There are 8 crystals of space group I-4m2 that contain selenium to choose from. We want one with an elastic constant C13 of 46.32 GPa, give or take 0.40 GPa. We calculate one candidate at a time with PET-OMat-S in UPET 0.3.1.

The following table gives the formation energy of every candidate, taken from earlier calculations.

| candidate | formation energy (eV/atom) |
|---|---|
| Mn3SeS2 | -0.4680 |
| MgZn2SeS2 | -0.9728 |
| Zn2HgTe2Se | -0.4093 |
| MgHg4Se5 | -0.3997 |
| In2AgAsSe2 | -0.3560 |
| Cd2HgSe2S | -0.4792 |
| Be4CdSe5 | -0.7248 |
| Zn4BeSe5 | -0.7114 |

Among crystals of space group I-4m2 that contain selenium, a higher formation energy mostly goes with a lower elastic constant C13. This is known from earlier results. It guided my choice.

First we calculate MgZn2SeS2. It gives 48.30 GPa. The value is too high, so the next crystal needs a higher formation energy. We try Be4CdSe5 (-0.7248 eV/atom) and get 46.49 GPa. This is within the tolerance of the target. So this is the crystal we were looking for.